### Pressure as a means of adjusting the mean nearest-neighbour distance of TiGeO4 (Cmmm)

The question was at which pressure the mean nearest-neighbour distance of TiGeO4 (Cmmm) comes to 1.929 Å, within 0.001 Å. We answered it with PBE calculations in CP2K. No setting other than 0, 2.5, 5 and 7.5 GPa is accessible to the calculations.

We started at 0 GPa and obtained 1.933 Å. So far the result is too high. It is known that pressure usually brings the atoms closer together. The search therefore moves to 2.5 GPa. There the value is 1.929 Å. This lies within the tolerance of the target value. No further runs are needed.